At what biaxial strain in the (100) plane does the maximum zone-centre phonon frequency without LO shift of Zn3CdS4 (Pm) reach 340.20 cm⁻¹, within 0.70 cm⁻¹? Calculations with PBEsol in VASP are used to answer this. The settings open to calculation are restricted to -2.4, -1.6, -0.8 and 0 %.

The first calculation, at −1.6 %, yields 349.50 cm⁻¹. Since the result is too high and its trend with the setting is not yet known, a further run follows at −0.8 %, with 344.95 cm⁻¹. A straight line through the last two runs reaches the target at about +0.04 %. The nearest available setting, 0 %, gives 340.30 cm⁻¹. That result lies within the tolerance, and the search is complete.